Target: a formation energy of -2.8948 eV/atom, within 0.0900 eV/atom, among 9 crystals of space group Pm. Each candidate is calculated separately with r2SCAN+D3(BJ)-ATM in the unnamed plane-wave code.

For each candidate, the volume per atom from earlier calculations is as follows.

```
candidate,volume per atom (Å³)
ZrHfSn2S8,23.151
GaIn3Sb2AsP,28.989
As2SeSBrCl,24.328
Al3GaSb2AsP,24.931
LaBr2Cl,29.524
Cd2Bi2BrClO4,19.351
ZrTiSe3S3,21.346
Mo4Te3Se5,22.766
K2TaNbO6,12.761
```

The selection uses a trend seen in earlier results for crystals of space group Pm: a larger volume per atom mostly comes with a higher formation energy.

The first candidate is ZrHfSn2S8. Its formation energy comes out as -1.2076 eV/atom.

The value is above the target. The next candidate, K2TaNbO6, has a smaller volume per atom (12.761 Å³) and gives -2.8841 eV/atom.

With a deviation from -2.8948 eV/atom inside the tolerance, this crystal is the one sought.